# Which of the films with (100) faces that contain phosphorus has the wanted electron affinity

The target is an electron affinity of 4.20 eV, within 0.07 eV. There are 11 films with (100) faces that contain phosphorus to choose from. Candidates are calculated one by one, using PBE in Quantum ESPRESSO 7.5. Each candidate's band gap comes from an earlier calculation. The table gathers these values.

```
candidate,crystal structure,film,band gap (eV)
Ga2In3As4P(100),Imm2,8.4 Å,0.9
Ga3In2P5(100),Imm2,8.0 Å,1.4
Al2GaAs2P(100),I-4m2,6.0 Å,0.3
Sr2ZnCdP2F2(100),–,"8 Å, Cd at the surface",0.5
GaInP2(100),Pmn2_1,8.1 Å,1.7
Ga5AsP4(100),Imm2,5.9 Å,0.5
GaIn2As2P(100),Imm2,6.3 Å,0.5
AlGa2SbP2(100),I-4m2,4.1 Å,0.9
Al4Ga2As3P3(100),–,"8 Å, P at the surface",1.2
SrZnPF(100),–,"8 Å, Zn at the surface",1.3
AlGa2P2N(100),Imm2,7.3 Å,0.5
```

For films with (100) faces that contain phosphorus, earlier results link two properties. When the band gap is larger, the electron affinity is mostly smaller. The search follows this trend.

Start with Ga3In2P5(100). The calculation gives 3.90 eV.

The value falls short. So the search moves to a smaller band gap. Next is Al4Ga2As3P3(100), with 1.2 eV. It yields 4.19 eV.

Al4Ga2As3P3(100) gives 4.19 eV. This meets the target of 4.20 eV. The search took two runs.